The aim is to find the biaxial strain in the (001) plane at which Al2GaN3 (Cm) has a minimum direct gap of 3.05 eV, to within 0.02 eV. I use rev-vdW-DF2 in CP2K. Before these calculations, all structures were relaxed with PBE. I can run calculations only at the following settings: -1, -0.5, 0, +0.5 and +1 %.

I start at 0 % and obtain 3.11 eV. Too high so far. I probe +0.5 % to see which way the value moves, and obtain 3.08 eV. A linear estimate from the two latest runs gives about +1.00 %. The closest setting I can use is +1 %. It gives 3.00 eV. I found no setting that works. The target of 3.05 eV lies between the results for +0.5 % and +1 %, which are neighbours in the list, yet both miss the tolerance. Closest: +0.5 %, with 3.08 eV. Linear interpolation puts the target near +0.69 %.